### Worked example: searching crystals that contain lithium for a given electronic permittivity

Problem: which of 11 crystals that contain lithium has an electronic permittivity of 4.5, within 0.1? The electronic permittivity is calculated for one candidate at a time with LDA in Quantum ESPRESSO. From earlier calculations we already have the band gap for every candidate:

| candidate | band gap (eV) |
|---|---|
| LiBr (rock salt) | 5.1 |
| LiI (rock salt) | 4.3 |
| LiF (wurtzite) | 7.9 |
| LiCl (rock salt) | 6.5 |
| LiBr (CsCl type) | 3.1 |
| Li4IBr3 (Pm-3m) | 4.8 |
| Li3ClO (Pm-3m) | 4.7 |
| LiCl (CsCl type) | 4.5 |
| LiI (CsCl type) | 2.0 |
| LiNbO2 (P6_3/mmc) | 1.7 |
| Li2ICl (R-3m) | 3.1 |

Earlier results for crystals that contain lithium show that those with a larger band gap mostly have a lower electronic permittivity. This guides the choice of the next candidate.

1. We begin with LiF and obtain 1.9.
2. Too low, then. Next is LiBr (rock salt), whose band gap of 5.1 eV is smaller, and it yields 3.7.
3. The last two results, joined by a straight line, point to a band gap of about 3.9 eV. Nearest among those left is LiI (rock salt) (4.3 eV), which yields 4.5.

That result matches the target of 4.5, and the search stops after three runs.